This search looks for the strain along [001] under uniaxial stress that brings the mean nearest-neighbour distance of AlGa2Sb3 (Pm) to 2.653 Å. A deviation of up to 0.002 Å is accepted. All runs use r2SCAN in VASP 6.6.1. The set of possible settings was limited to -1, 0, +1 and +2 %.

At -1 %, the calculation yields 2.649 Å. The result so far is too low. It is known that stretching a crystal usually moves its atoms apart. The next run therefore uses 0 %. It gives 2.660 Å. No setting meets the target of 2.653 Å. The neighbouring settings -1 % and 0 % give results on either side of it, but neither lies within the tolerance. The closer of the two is -1 %, with 2.649 Å. A straight line between the two results reaches the target at about -0.6 %.